Among 10 films that contain platinum, we looked for a work function of 4.94 eV to within 0.07 eV, calculating one candidate at a time with PBEsol in VASP.

Values of mean nearest-neighbour distance for all candidates were available from earlier calculations:

```
candidate,crystal structure,film,mean nearest-neighbour distance (Å)
PtPb4(001),Ccce,6.7 Å,2.724
FePt2Mo(110),P4/mmm,3.8 Å,2.528
MgCdPtSi(10-10),–,"7 Å, Cd at the surface",2.563
YZnPt(110),I4mm,5.0 Å,2.638
CoNiPt(0001),–,"12 Å, Pt at the surface",2.432
Co2Pt(001),–,"10 Å, Pt at the surface",2.440
GaInPt(110),half-Heusler,6.5 Å,2.616
HfPtSi(001),Pnma,11.3 Å,2.537
Co3Pt(111),Cu3Au type,8.3 Å,2.456
Li2Pt(11-20),P6/mmm,12.5 Å,2.456
```

Among films that contain platinum, a larger mean nearest-neighbour distance had mostly gone with a smaller work function in earlier results, and we chose candidates accordingly.

The search began with PtPb4(001). Its work function was 3.83 eV.

Since the result was too low, we chose MgCdPtSi(10-10), with a smaller mean nearest-neighbour distance (2.563 Å). Its result was 4.26 eV.

The result fell short of the target, so we went to Co3Pt(111), whose mean nearest-neighbour distance of 2.456 Å is smaller. It gave 5.26 eV.

Since the result was too high, we chose FePt2Mo(110), with a larger mean nearest-neighbour distance (2.528 Å). Its result was 4.96 eV.

That matched the target of 4.94 eV, and no further crystals were checked.